**Matching a wanted density within crystals that contain nitrogen**

Among 12 crystals that contain nitrogen, one with a density of 9.81 g/cm³, within 0.30 g/cm³, is sought. Calculations use SevenNet-0 in SevenNet, for one candidate at a time.

We already know the mean atomic mass of every candidate. The values are listed here.

| candidate | structure | mean atomic mass (u) |
|---|---|---|
| Zr3HfCN3 | P3m1 | 63 |
| W4MoN5 | P-6m2 | 90 |
| Zr3Ge3N8 | R-3m | 43 |
| SiGeN2O | P2_1 | 29 |
| Nb2CrWN4 | P-3m1 | 60 |
| Mn3PdN | Pm-3m | 57 |
| Zr2Hf3N5 | C2/m | 79 |
| Mg3N | P6_322 | 22 |
| HfTaCrN3 | Imm2 | 76 |
| MgHfN2 | P3m1 | 58 |
| HfTiN2 | C2/m | 64 |
| Ga2AsN | P-4m2 | 57 |

Among crystals that contain nitrogen, earlier results link a higher mean atomic mass to a higher density in most cases. This guides the search.

For Zr3Ge3N8, the first candidate, the density is 5.90 g/cm³. Too low. The next candidate should have a higher mean atomic mass. HfTiN2, at 64 u, gives 9.86 g/cm³. The crystal matches the target within the tolerance. The search ends.